# Target formation energy for K3TaNb2O9 (Amm2) and the share of K replaced by Na that yields it

This entry searches for the share of K replaced by Na at which K3TaNb2O9 (Amm2) has a formation energy of −2.677 eV/atom, within 0.003 eV/atom. All runs use MACE-MPA-0+D3(BJ) in MACE. Runs are available only at 0, 33.3, 66.7 and 100 %.

The search starts at 66.7 %. The result is −2.696 eV/atom. Too low. A second run at 0 % shows which way to go. It gives −2.734 eV/atom. The last step moved away from the target. A run on the other side, at 100 %, gives −2.675 eV/atom. −2.675 eV/atom at 100 % is close enough to −2.677 eV/atom. The search ends after three runs. By interpolation between runs, the setting for exactly −2.677 eV/atom is about 96.8 %.

Runs, in the order made:

```
share replaced (%),formation energy (eV/atom)
66.7,-2.696
0,-2.734
100,-2.675
```